### Control of the pressure to set the volume per atom of BaSrPb2S6 (I-42m)

For BaSrPb2S6 (I-42m), the pressure required for a volume per atom of 26.2 Å³ within 0.1 Å³ is located by successive PBEsol runs in Quantum ESPRESSO 7.5. Calculations are available only at the following settings: 0, 1, 2 and 3 GPa.

The search starts at 1 GPa, giving 27.2 Å³. It is known that pressure lowers the volume per atom. As the value so far is too high, the search moves to 2 GPa, which gives 26.6 Å³.

From a straight line through the last two runs, the target lies at about 2.7 GPa. The run at 3 GPa, the closest available setting, gives 26.2 Å³. This meets the target of 26.2 Å³ within tolerance, and the search stops.